The question was which strain along [100] under uniaxial stress gave Cu2SnS3 (Cm) a transverse strain of 0.73 %, within 0.07 %. It was answered with calculations using SevenNet-l3i5 in SevenNet. Runs were possible only at the following settings: -2, -1, +1 and +2 %.

At +2 %, the first run gave -0.72 %.

At this point the result was too low. It is known that a crystal that is stretched in one direction usually shrinks across it. The search therefore moved to -1 %, which gave 0.36 %.

Following a straight line through the last two points, the target was expected at about -2.0 %. The next run, at -2 %, gave 0.72 %.

This met the target: at -2 % the value was 0.72 %, after three runs in total.